# Screen of crystals that contain zinc by Grüneisen parameter

This section looks for a crystal among 13 crystals that contain zinc whose Grüneisen parameter is 0.9, within 0.1. Candidates are calculated one after another with PBEsol in VASP 6.6.1. Each candidate's shear modulus comes from earlier calculations and is shown in the following table.

```
candidate	shear modulus (GPa)
LiZn (Fd-3m)	30.3
BaZn2P2 (I4/mmm)	34.5
ZnHg3Se4 (P-43m)	16.7
NaZnAs (P4/nmm)	23.6
ZnCd2HgSe4 (P-4m2)	17.3
YZnPb (half-Heusler)	16.4
MgZnO2 (I4_1/amd)	94.2
ZnCd2HgTe4 (P-4m2)	16.0
LiZnPtSn (F-43m)	29.3
ZnCd2HgS4 (P-4m2)	19.8
Li4MgZn3As4 (P-43m)	41.5
ZnCdTe2 (P-4m2)	18.1
ZnCdSeS (R3m)	21.6
```

Within crystals that contain zinc, earlier results point to a larger Grüneisen parameter for those with a higher shear modulus, in most cases. This serves as a guide in the search.

A first calculation for ZnCd2HgS4 yields a Grüneisen parameter of 0.5.

The result falls short of the target. Moving to a higher shear modulus, the next candidate is BaZn2P2 (34.5 GPa), which gives 1.6.

Drawing a straight line through the last two points, the target lies near a shear modulus of 25.1 GPa. The closest candidate left is NaZnAs, at 23.6 GPa, with a result of 1.4.

That is too high, so a crystal with a lower shear modulus comes next: ZnCdSeS, with 21.6 GPa. It gives 0.7.

Search result: no match. Based on the results so far and the rule that guided the search, the wanted crystal should have a shear modulus between 21.6 GPa and 23.6 GPa, but none of the untried candidates falls in that range. The closest value came from ZnCdSeS, at 0.7.